Setting pressure to obtain a target lattice parameter a for CdGeAsN (P3m1)

The aim was to find the pressure at which the lattice parameter a of CdGeAsN (P3m1) reached 3.7732 Å, within 0.0030 Å. Calculations with PBE in VASP 6.6.1 were used to answer this. The workflow allowed runs at 0, 1, 2 and 3 GPa and at no other settings.

The search began at 0 GPa, which gave 3.8104 Å. The current value was too high, and pressure usually shortens the lattice parameters. Accordingly, 2 GPa was chosen as the next setting. Its run gave 3.7747 Å. This was within the tolerance of the target, and the search ended after two runs.